Searching crystals that contain carbon for a given elastic constant C11

Among 8 crystals that contain carbon, we look for one with an elastic constant C11 within 20.0 GPa of 338.9 GPa. Calculations with r2SCAN in GPAW 26.7.0 are run for one candidate at a time.

The formation energy of the candidates, from earlier calculations, is as follows.

| candidate | structure | formation energy (eV/atom) |
|---|---|---|
| VC | rock salt | -0.5593 |
| CaC2 | I4/mmm | -0.2022 |
| Al4SeC2S | I-4 | -0.6682 |
| Ge7C | P-43m | 0.3060 |
| NbC | rock salt | -0.7017 |
| Lu3TlC | Pm-3m | -0.6907 |
| TaC | rock salt | -0.7286 |
| TiC | zinc blende | -0.3615 |

Earlier results for crystals that contain carbon show that those with a higher formation energy mostly have a lower elastic constant C11. This guides the choice.

We begin with VC. Its elastic constant C11 comes out as 654.0 GPa. The value exceeds the target, which points to a crystal with a higher formation energy. CaC2 has -0.2022 eV/atom, and its calculation gives 105.8 GPa. A straight line through the last two results puts the target at a formation energy of about -0.3540 eV/atom. Among the remaining candidates, TiC comes nearest, with -0.3615 eV/atom, and gives 208.3 GPa. We can now state the result of the search. Based on what has been computed and on the rule that directed the choices, the formation energy we are looking for lies between -0.5593 eV/atom and -0.3615 eV/atom. No untried candidate falls within these limits. The closest result remains that of TiC, at 208.3 GPa.